Target: a lattice parameter c of 4.252 Å for Si3Ge (P-4m2), within 0.010 Å. To get there, the share of Si replaced by C is changed and each run is calculated in GPAW with PBEsol. The available settings are 0, 33.3, 50, 83.3 and 100 %, and no others can be run.

Starting at 0 %, the calculation gives 5.496 Å. Too high on the first run, which already used an extreme setting. The remaining choices all lie on one side. Trying 50 %: 4.692 Å. On a linear estimate the target lies at about 77 %. The closest setting that can be run is 83.3 %: 4.274 Å. Right direction, too short a step. The next run at 100 % gives 4.246 Å. This meets the target of 4.252 Å. Search ends.